**Biaxial strain in the (001) plane required for a target volume per atom in Ti8CN7 (Cmmm)**

Calculations with GFN1-xTB in tblite are used to find the biaxial strain in the (001) plane at which Ti8CN7 (Cmmm) has a volume per atom of 9.59 Å³, within 0.02 Å³. Runs are restricted to 0, +1, +2 and +3 %.

The search is started at +2 %, where 9.48 Å³ is obtained. Because stretching a crystal usually gives it more volume, and the value so far is too low, the search was moved to +3 %. A value of 9.59 Å³ was found. The target of 9.59 Å³ is thereby met within the tolerance. No further runs are needed.